## The thickness of a film with (001) faces required for a chosen mean nearest-neighbour distance in BaCl2 (Pnma)

At which thickness of a film with (001) faces does the mean nearest-neighbour distance of BaCl2 (Pnma) come to 3.051 Å, to within 0.002 Å? We answer this question with r2SCAN calculations in GPAW 26.7.0. Calculations are available only at the following settings: 4.7, 9.4, 14 and 18.7 Å.

At 18.7 Å, the initial run gives 3.098 Å.

The first run was made at the extreme setting, and the value obtained is too high. Only settings on one side remain, so 14 Å is taken next. It gives 3.087 Å.

We have moved the right way but have not yet gone far enough. A run at 4.7 Å gives 3.051 Å.

The result therefore meets the target within the tolerance. In total, three runs were needed.